### Screening films with (100) faces by minimum direct gap

Among 13 films with (100) faces, I want one whose minimum direct gap is 1.36 eV, within 0.20 eV. I run r2SCAN in the unnamed plane-wave code, one candidate after another. The mean nearest-neighbour distance of every candidate is already known from earlier calculations. I list them here.

| candidate | crystal structure | film | mean nearest-neighbour distance (Å) |
|---|---|---|---|
| AlGa2As3(100) | Imm2 | 10.0 Å | 2.436 |
| GaInSb2(100) | Pmn2_1 | 4.5 Å | 2.662 |
| In2BAs3(100) | Imm2 | 3.9 Å | 2.209 |
| ZrTiO4(100) | Pmn2_1 | 3.9 Å | 1.838 |
| KAuS(100) | Cmcm | 6.3 Å | 2.598 |
| BiSb2I2Br(100) | P2_1 | 8.7 Å | 2.820 |
| SiO2(100) | rutile | 8.5 Å | 1.726 |
| CO2(100) | P4_12_12 | 4.0 Å | 1.236 |
| SiC(100) | C2/m | 14.9 Å | 1.732 |
| Li2ScInO4(100) | I-4m2 | 4.2 Å | 2.097 |
| Ag2S(100) | P4_32_12 | 4.5 Å | 2.489 |
| AgSbS(100) | Pnma | 6.2 Å | 2.440 |
| ZrGeO4(100) | C2/m | 11.2 Å | 1.853 |

Earlier results for films with (100) faces show that those with a larger mean nearest-neighbour distance mostly have a smaller minimum direct gap. I use this to choose candidates.

1. The first calculation, for ZrTiO4(100), gives 4.71 eV.
2. The result is above the target, so the next pick has a larger mean nearest-neighbour distance. That is GaInSb2(100), with 2.662 Å, and it gives 1.47 eV.

This crystal meets the target. Done after two runs.